# CsCaH3 (cubic perovskite): setting the mean nearest-neighbour distance by varying the biaxial strain in the (111) plane

A mean nearest-neighbour distance of 2.4397 Å, within 0.0020 Å, is targeted for CsCaH3 (cubic perovskite) by varying the biaxial strain in the (111) plane. All runs were made in VASP with LDA. Apart from -1, 0, +1 and +2 %, no settings are accessible to the runs.

A first calculation was made at 0 %, giving 2.4214 Å.

The value so far is too low. Since stretching a crystal usually moves its atoms apart, the next run uses +1 %, which gives 2.4305 Å.

A linear estimate from the last two runs puts the target at about +2.0 %. The closest setting available, +2 %, was used and gives 2.4399 Å.

That lies within the tolerance, and no further runs were needed.